# A search over share of O replaced by S for a target lattice parameter c in BaO (NiAs type)

Aim of this experiment: find the share of O replaced by S that brings the lattice parameter c of BaO (NiAs type) to 6.713 Å (tolerance 0.050 Å). Method: SevenNet-l3i5, as implemented in SevenNet. No settings other than 0, 25, 50, 87.5 and 100 % can be used for a run.

We start at 25 % and obtain 7.067 Å. The result lies above the target. Since one run gives no direction, we probe at 0 % and get 6.690 Å. This lies within the tolerance around the target of 6.713 Å, so the search ends after two runs. An interpolation between the runs places the exact value of 6.713 Å at about 1.5 %.